# Finding the biaxial strain in the plane normal to [001] at which Ta2N (P-3m1) reaches a target volume per atom

For Ta2N (P-3m1), the aim is to find the biaxial strain in the plane normal to [001] at which the volume per atom comes to 13.11 Å³, within 0.02 Å³, using PBEsol calculations in the unnamed code. Only the settings 0, +1.23, +1.62 and +3.73 % were available for the runs.

First, 0 % is tried, giving 12.89 Å³. It is known that stretching a crystal usually gives it more volume. With the present value too low, the next run therefore uses +1.62 %, which yields 13.11 Å³. The tolerance is satisfied at this point, which concludes the search.